This section searches for the pressure that brings the lattice parameter a of Al2Cu (I4/mcm) to 5.8392 Å, within 0.0040 Å. All runs use LDA in ABINIT 10.8.3. The calculations are possible at 0, 1.5, 3 and 6 GPa and at no other setting.

At 0 GPa, our first run yields 5.9265 Å. The current value is too high, and pressure usually shortens the lattice parameters. The next setting is therefore 1.5 GPa. It returns 5.9020 Å.

The last two runs suggest, by a straight line, that the target lies at about 5.3 GPa. We therefore run at 6 GPa, the closest available choice, and get 5.8368 Å. This meets the target of 5.8392 Å within the tolerance, and the search finishes after three runs.